For Si3N4 (P31c), the minimum direct gap is to be brought to 4.751 eV, within 0.009 eV, by choosing the biaxial strain in the (10-10) plane. Calculations with PBE in CP2K at different settings settle the question. The crystal structures had been relaxed beforehand with a different method, PBEsol. Here the available settings are -1.5, -1, -0.5 and 0 %, and results exist for no others.

A first calculation at 0 % yields 4.810 eV.

We started at one end of the available settings, and the value there is too high. Only the settings on the opposite side can help, so the next run uses -0.5 % and yields 4.753 eV.

Since this lies within the tolerance of the target value, we stop here, having made two runs in total.